**Screening crystals of four elements by bulk modulus**

Task: among 10 crystals of four elements, find one with a bulk modulus of 54.81 GPa, within 8.00 GPa. I compute one candidate at a time, using PET-OMAD-S in UPET. I start from the mean nearest-neighbour distances calculated earlier for each candidate.

| candidate | structure | mean nearest-neighbour distance (Å) |
|---|---|---|
| HgPbTeS | Pmm2 | 2.7299 |
| Bi3SbTe5Se | Cm | 3.0075 |
| MgZnSeS | P3m1 | 2.4184 |
| Ta2WMoP4 | Pmm2 | 2.4661 |
| Na2InAgP2 | P-4m2 | 2.7595 |
| TaVMo2C4 | R3m | 2.1306 |
| Mg2Hg2SeS3 | P3m1 | 2.5042 |
| Si2Ge3SnN8 | R-3m | 1.8712 |
| Ta2SbPS2 | Cm | 2.4836 |
| Ba3In2Cl2O5 | I4/mmm | 2.4350 |

Among crystals of four elements, a larger mean nearest-neighbour distance has mostly gone with a lower bulk modulus in earlier results. This guides my choice.

I start with Si2Ge3SnN8. Its bulk modulus comes out at 239.71 GPa. That is above the target. Next is Ta2WMoP4, with a larger mean nearest-neighbour distance of 2.4661 Å. Result: 213.29 GPa. The result is above the target, so the next pick has a larger mean nearest-neighbour distance. That is Bi3SbTe5Se, with 3.0075 Å, and it gives 29.51 GPa. Below target. The next choice is Na2InAgP2, with a smaller mean nearest-neighbour distance of 2.7595 Å, giving 42.81 GPa. The last two results, joined by a straight line, point to a mean nearest-neighbour distance of about 2.5357 Å. I pick Mg2Hg2SeS3, at 2.5042 Å, and get 53.92 GPa. That matches 54.81 GPa, so the search ends here.